Looking through crystals that contain scandium for a given band gap

The question is which of 15 crystals that contain scandium has a band gap of 0.959 eV, within 0.100 eV. I calculated the band gap for one candidate at a time, with PBE in VASP 6.6.1.

From earlier calculations we have the mean nearest-neighbour distance for each candidate:

```
candidate            mean nearest-neighbour distance (Å)
Sc5ZrN6 (C2/m)                                     2.255
ScInO3 (Pna2_1)                                    2.107
YSc4Al4InN10 (P-1)                                 2.125
ScTe (NiAs type)                                   2.954
Sc2SiGeO7 (Cm)                                     1.764
ScAlIn2O6 (P-6m2)                                  2.023
ScCr5Sn2C2 (I4/mmm)                                2.195
Y3ScO6 (P-3m1)                                     2.211
MgSc2Si2 (P4mm)                                    2.606
ScInAsN (P3m1)                                     2.305
YSc2AlN4 (I4/mmm)                                  2.155
ScGaCdC2 (P-4m2)                                   2.346
Y2Sc3Al3N8 (Cm)                                    2.079
ScTaPb2S6 (Fm-3m)                                  2.631
ScCrO3 (R3c)                                       2.007
```

Earlier results for crystals that contain scandium show that those with a larger mean nearest-neighbour distance mostly have a smaller band gap. I used that to choose among the candidates.

The first candidate is Sc5ZrN6. Its band gap comes out as 0.000 eV.

That is too low. So the next candidate has a smaller mean nearest-neighbour distance: ScAlIn2O6, at 2.023 Å. It gives 2.033 eV.

A straight line through the last two results puts the target at a mean nearest-neighbour distance of about 2.146 Å. YSc2AlN4 comes nearest among those left, at 2.155 Å. It gives 0.400 eV.

From the last two runs, a linear estimate gives a mean nearest-neighbour distance of roughly 2.110 Å. ScInO3 has 2.107 Å, the nearest of those left. The result is 2.513 eV.

That is too high. So the next candidate has a larger mean nearest-neighbour distance: YSc4Al4InN10, at 2.125 Å. It gives 1.004 eV.

So this is the crystal that meets 0.959 eV.